Selecting one of the crystals of 5 elements by its longitudinal speed of sound

The question here is which of 13 crystals of 5 elements has a longitudinal speed of sound of 3.7 km/s, to within 0.1 km/s. I calculated the longitudinal speed of sound of the candidates one after another with PET-OMat-S+D3(BJ), using UPET.

Table 1 lists the mean nearest-neighbour distance of each candidate, taken from earlier calculations.

| candidate | structure | mean nearest-neighbour distance (Å) |
|---|---|---|
| ZnBeCdHgS4 | Cm | 2.29 |
| Al2Ga2In2Sb5As | Pm | 2.63 |
| AlIn3SbAsP2 | Pm | 2.53 |
| Mg2Cd2HgTe2Se3 | P1 | 2.63 |
| MgZn2HgSe2S2 | P1 | 2.41 |
| MgCd6Hg5Te6S6 | P31m | 2.63 |
| K2Na2H4SeS3 | Cm | 1.86 |
| Cd3HgTe2SeS | Cm | 2.64 |
| AlGa3InAsP4 | Cm | 2.38 |
| Sr2CaGa3Sn3H3 | R3 | 2.17 |
| AlGaIn4As3P3 | Cm | 2.48 |
| Zn3CdTe2SeS | P3m1 | 2.51 |
| InBi2SbTe4Se2 | Cm | 2.93 |

I chose candidates using a trend seen in earlier results for crystals of 5 elements: those with a larger mean nearest-neighbour distance mostly have a lower longitudinal speed of sound.

My first calculation was for Sr2CaGa3Sn3H3, giving 4.1 km/s.

That is too high. Moving to a larger mean nearest-neighbour distance, I calculated ZnBeCdHgS4, whose mean nearest-neighbour distance is 2.29 Å, and found 4.3 km/s.

The result for ZnBeCdHgS4 moved away from the target, contrary to the rule of thumb, so the mean nearest-neighbour distance is evidently not all that matters. I continued the search nonetheless. With the result too high, I selected Zn3CdTe2SeS, which has a larger mean nearest-neighbour distance of 2.51 Å. It yielded 3.7 km/s.

I find that Zn3CdTe2SeS satisfies the target with 3.7 km/s, reached after three runs in total.